At what pressure does the lattice thermal conductivity at 300 K of FeAs2 (Pnnm) come to 52.98 W/(m K), within 1.00 W/(m K)? Calculations with PBEsol in VASP 6.6.1 answer this. Results are available solely for 0, 5, 10 and 20 GPa.

The first run, at 0 GPa, gives 38.03 W/(m K).

With the first run at the end of the range already too low, the remaining candidates lie on one side. Of these, 10 GPa comes next and gives 52.79 W/(m K).

The result matches the target of 52.98 W/(m K) within the tolerance, so the search ends after two runs.